This part asks at which share of Co replaced by Cu the volume per atom of CoPdO2 (R-3m) comes to 10.64 Å³, with a tolerance of 0.03 Å³. To answer this, calculations were run with r2SCAN in VASP. It should be kept in mind that runs are possible only at 0, 25, 50 and 75 %.

Starting at 0 %, the calculated value is 10.27 Å³. Since the first result was too low and it came from the setting at the very end of the range, the search had to move in the only direction left. This led to 50 %, which gave 10.65 Å³. This result is close enough to the target of 10.64 Å³, and the search stops after two runs.